Which of 10 crystals of space group Cm has a band gap of 0.453 eV, within 0.100 eV? We calculate the band gap one candidate at a time with r2SCAN in VASP. A relaxation with PBEsol provides the crystal structures for these calculations. For each candidate we already know the mean atomic mass, as listed below.

```
candidate,mean atomic mass (u)
Zn2CdHgP2BrCl,77.63
ZrHf5Al2N2,106.57
YAl3N4,28.23
TiSiAs2O,48.36
NaLaZr2O6,44.03
Al7InSb2As2P4,51.31
Al5CoIr,55.15
Si5Ge7,54.07
MgZn5O6,37.27
Al2GaBAs4,54.27
```

Earlier results for crystals of space group Cm suggest a rule of thumb. If the mean atomic mass is higher, the band gap is mostly smaller, and this steers the search.

1. Our first calculation, for Al5CoIr, yields 0.000 eV.
2. This is too low, so we move to a crystal with a lower mean atomic mass: Al7InSb2As2P4, with 51.31 u. It gives 0.976 eV.
3. Since the value is too high, we try Al2GaBAs4, which has a higher mean atomic mass (54.27 u). It gives 0.495 eV.

This crystal matches the target of 0.453 eV, and the search ends.